Using r2SCAN0 in VASP, we look for the biaxial strain in the (100) plane that brings the volume per atom of AlCuTe2 (I-42d) to 26.51 Å³, within 0.07 Å³. What we have to work with is a fixed set of settings, namely -3, -1.5, 0, +1.5 and +3 %.

Our opening run at 0 % yields 27.25 Å³. The value so far is too high, and since stretching a crystal usually gives it more volume, the next setting to try is -3 %, which gives 26.47 Å³.

This lands close enough to 26.51 Å³, so we are done after two runs. Exactly 26.51 Å³ would come at about -2.85 %, interpolating between the runs.